## Searching crystals that contain tin for the desired bulk modulus

Which of 11 crystals that contain tin has a bulk modulus of 23.24 GPa, within 3.00 GPa? The candidates were calculated one at a time with PET-MAD-S 1.6 in UPET 0.3.1 to answer this.

Previous calculations supply the mean nearest-neighbour distance for all candidates, listed in the table that follows.

| candidate | structure | mean nearest-neighbour distance (Å) |
|---|---|---|
| Ga2Ag9Sn | P-3m1 | 2.892 |
| CuAg2Sn | P2_1/m | 2.745 |
| AuPdSnBi | P3m1 | 2.776 |
| Si10SnC | Cm | 2.231 |
| Zn3SnTe4 | Pm-3m | 2.950 |
| Cu2HgSnSe4 | I-4 | 2.467 |
| Li2HgSn | F-43m | 2.935 |
| PtSnO2 | R-3m | 2.072 |
| Cs4SnPb3I12 | Im-3m | 3.411 |
| Sn2Sb2Te5 | P-1 | 2.969 |
| SiGeSn2 | R3m | 2.596 |

The choice of candidates was guided by a trend seen earlier for crystals that contain tin: where the mean nearest-neighbour distance is larger, the bulk modulus is mostly lower.

1. The first candidate is Si10SnC, whose bulk modulus comes out as 91.17 GPa.
2. To bring the value down, the search moves to a larger mean nearest-neighbour distance and takes Sn2Sb2Te5 (2.969 Å), which gives 24.44 GPa.

This crystal meets the target within the tolerance and ends the search.